SevenNet-l3i5 calculations in SevenNet are used to find, among 8 boron-doped crystals, one with a change in volume per atom of 0.705 %. A result within 0.100 % counts as a match. Candidates are calculated one by one.

The table lists the distance to the site's neighbours of each candidate, taken from earlier calculations.

| candidate | crystal structure | defect | mean distance to neighbours (Å) |
|---|---|---|---|
| Si4GeC5 | R3m | B-doped, cell of 40 atoms | 1.817 |
| TiSiO4 | C2 | B-doped, cell of 36 atoms | 1.455 |
| Ta2Si | antifluorite | B-doped, cell of 24 atoms | 2.458 |
| Si3SnC4 | P3m1 | B-doped, cell of 32 atoms | 2.095 |
| TiTa3C4 | Pm-3m | B-doped, cell of 32 atoms | 2.266 |
| SrSiO3 | C2/c | B-doped, cell of 30 atoms | 1.483 |
| GeC | P3m1 | B-doped, cell of 40 atoms | 2.061 |
| ZnS | P6_3mc | B-doped, cell of 32 atoms | 2.022 |

Among boron-doped crystals, those with a larger distance to the site's neighbours mostly have a larger change in volume per atom. The search uses this as a guide.

First candidate: B-doped Si3SnC4, with a change in volume per atom of 0.331 %.

The value falls short. Moving to a larger distance to the site's neighbours, the next candidate is B-doped TiTa3C4 (2.266 Å). It gives 0.671 %.

This crystal is the one sought. The search ends.